We sought which of 12 crystals of space group P6_3mc has a density of 4.42 g/cm³, within 0.10 g/cm³, calculating the density one candidate at a time with PET-OMat-S+D3(BJ) in UPET.

The mean atomic mass of each candidate, which was already known, is listed in the following table.

| candidate | mean atomic mass (u) |
|---|---|
| ZnS | 48.7 |
| GaSe | 74.3 |
| CdS | 72.2 |
| HgS | 116.3 |
| TiSiC2 | 25.0 |
| Ga2InP3 | 57.9 |
| ZnTe | 96.5 |
| TaGaC2 | 68.7 |
| Ga2SeS | 62.6 |
| VInC2 | 47.4 |
| GeSiC2 | 31.2 |
| MgI2 | 92.7 |

Among crystals of space group P6_3mc, a higher mean atomic mass has mostly gone with a higher density in earlier results, and the choice of candidates is guided by this.

The search starts with GaSe, which yields a density of 5.03 g/cm³. With the result above the target, we turned to Ga2SeS, whose mean atomic mass of 62.6 u is lower, and found 4.51 g/cm³. The search therefore ends with this crystal, which is the one that was sought.